Our task is to find the biaxial strain in the (010) plane that brings the maximum zone-centre phonon frequency without LO shift of Zn3SeS2 (Imm2) to 336.0 cm⁻¹, within 0.8 cm⁻¹. Each trial is a calculation with PBEsol, run in VASP 6.6.1. Not every setting can be computed. The runs are limited to -3, -2, -1 and 0 %.

At 0 %, the starting point, the value comes out as 325.3 cm⁻¹. The opening run, at one extreme of the settings, fell short of the target. Because of this, only settings on one side are left. We try -1 % next and obtain 329.9 cm⁻¹. A linear estimate from the last two runs puts the target at about -2.3 %. The closest setting we can use is -2 %, and it gives 334.4 cm⁻¹. The change helped, yet the target is still ahead. The next run, at -3 %, yields 338.5 cm⁻¹. We have now tried -3 % and -2 %, which sit next to each other among the settings. Their results lie on either side of 336.0 cm⁻¹, but neither is close enough. The best we can report is -2 %, with 334.4 cm⁻¹. A straight line between the two points meets the target at roughly -2.4 %.